**A screen of crystals that contain scandium by mean nearest-neighbour distance**

This page records a search among 12 crystals that contain scandium for a mean nearest-neighbour distance of 2.0279 Å (tolerance 0.0300 Å). Each candidate was calculated individually with LDA as implemented in CP2K. The mean atomic mass is available for all candidates and is tabulated here.

| candidate | structure | mean atomic mass (u) |
|---|---|---|
| Na3ScIn2S6 | C2/m | 44.7 |
| Sc3NO3 | R-3m | 28.1 |
| Sc2AlP3 | P-6m2 | 35.0 |
| ScTiInSiO7 | P1 | 31.6 |
| Sc3AlInN5 | R3m | 34.7 |
| ScAl2Ga3As6 | P31m | 63.1 |
| Sc2O3 | Pbcn | 27.6 |
| ScAs | rock salt | 59.9 |
| Sc6CoTe2 | P-62m | 64.9 |
| ScAlGaN3 | Cm | 30.6 |
| ScGaN2 | Pmc2_1 | 35.7 |
| ScBSb2 | Pmma | 74.8 |

Earlier results for crystals that contain scandium show that those with a higher mean atomic mass mostly have a larger mean nearest-neighbour distance. This tendency guides the choice of the next candidate.

1. The first candidate is ScAl2Ga3As6, whose mean nearest-neighbour distance comes out as 2.4461 Å.
2. As the result exceeds the target, the search moves to a lower mean atomic mass. The next candidate, Na3ScIn2S6 (44.7 u), yields 2.6421 Å.
3. With Na3ScIn2S6, the result departed from the target despite the rule of thumb. Other factors besides the mean atomic mass evidently play a part, and the search goes on. To lower the result, a candidate with a lower mean atomic mass is needed. Sc2O3, at 27.6 u, gives 2.0419 Å.

The result falls within the tolerance, so this crystal is the one that was looked for, and the search ends after three runs.